The question here is at which pressure the mean nearest-neighbour distance of SrTiO3 (cubic perovskite) reaches 2.0797 Å, within 0.0030 Å, and we answer it with rigid-ion Morse calculations in LAMMPS. What we have to work with is a fixed set of settings, namely 0, 4, 8, 12 and 16 GPa.

We start at 4 GPa, which gives 2.1080 Å.

The value so far is too high, and since pressure usually brings the atoms closer together, the next setting to try is 8 GPa, which gives 2.0937 Å.

A straight line through the last two runs reaches the target at about 11.9 GPa. The nearest setting we can use is 12 GPa, and it gives 2.0808 Å.

That result is within the tolerance, and the search ends.